Search over pressure for Ta2Nb2CN3 (P4/mmm). Goal: lattice parameter a = 4.435 Å within 0.002 Å. Runs: PET-OMat-S, UPET 0.3.1. Runs are available only at 0, 2, 4, 6 and 8 GPa.

First run at 0 GPa gives 4.454 Å.

Value so far is too high. Since pressure usually shortens the lattice parameters, the next setting is 2 GPa, which gives 4.444 Å.

From a linear fit to the last two runs, target near 3.8 GPa. Closest setting 4 GPa gives 4.435 Å.

That meets the tolerance. No further runs needed.